Which of 13 crystals of space group R3 that contain silicon has an elastic constant C13 of 139 GPa, within 2 GPa? We calculate the elastic constant C13 candidate by candidate with PET-OMat-S in UPET.

Earlier calculations give the formation energy for every candidate, as the following table shows.

\begin{tabular}{lr}
\hline
candidate & formation energy (eV/atom) \\
\hline
CrIr3Si4 & -0.48 \\
NiIr3Si4 & -0.55 \\
Ni3RuSi4 & -0.50 \\
Ru4SiSn3 & -0.09 \\
Co3IrSi4 & -0.59 \\
Co3RuSi3Ge & -0.49 \\
Fe4Si3Sn & -0.20 \\
V3NiSi4 & -0.43 \\
Si3Ge3N8 & -0.54 \\
Pd4SiGe3 & -0.36 \\
Co3PdSi4 & -0.50 \\
Co7NiSi8 & -0.60 \\
FeCu3Si4 & 0.05 \\
\hline
\end{tabular}

Among crystals of space group R3 that contain silicon, a higher formation energy has mostly gone together with a lower elastic constant C13 in earlier results, and the search makes use of this.

We start with Co3RuSi3Ge. The calculation gives 133 GPa.

To raise the result, we pick Si3Ge3N8, whose formation energy is lower at -0.54 eV/atom. The calculation gives 108 GPa.

The rule of thumb fails for Si3Ge3N8, so more than the formation energy matters here. We go on with the search. Since the result is too low, we go to a lower formation energy: Co7NiSi8, at -0.60 eV/atom, gives 140 GPa.

With its value inside the tolerance around the target of 139 GPa, this crystal completes the search after three runs.